Matching a required band gap among crystals that contain arsenic

The task is to find, among 9 crystals that contain arsenic, one with a band gap of 1.023 eV within 0.060 eV. Candidates are calculated one by one with RPBE in Quantum ESPRESSO. The crystal structures were relaxed with PBEsol beforehand.

The mean atomic mass of the candidates, known in advance, is listed below.

\begin{tabular}{lr}
\hline
candidate & mean atomic mass (u) \\
\hline
Au6SbAsS6 (R3) & 112 \\
Al2GaAs2P (P3m1) & 51 \\
FePdAs2Se2 (P2\_1) & 78 \\
Ga4SbAs2P (Pmm2) & 73 \\
In10Sb3As6P (P1) & 100 \\
Al5As4P (R3m) & 47 \\
Ni6BAs2 (P-62m) & 57 \\
In4SbAs2P (Pmm2) & 95 \\
Al2SbAs (Pmn2\_1) & 63 \\
\hline
\end{tabular}

Earlier results for crystals that contain arsenic show that those with a higher mean atomic mass mostly have a smaller band gap. This guides the choice among the candidates.

Starting with Ni6BAs2, the result is 0.000 eV.

The result is too low. A crystal with a lower mean atomic mass follows, Al5As4P at 47 u, and gives 1.471 eV.

Drawing a straight line through the last two results gives a mean atomic mass of about 50 u. Al2GaAs2P, with 51 u, lies nearest and yields 1.395 eV.

After three runs, no crystal has been found. The results and the guiding rule place the mean atomic mass of the wanted crystal between 51 u and 57 u. None of the remaining candidates has a mean atomic mass in this interval. The nearest value, 1.395 eV, belongs to Al2GaAs2P.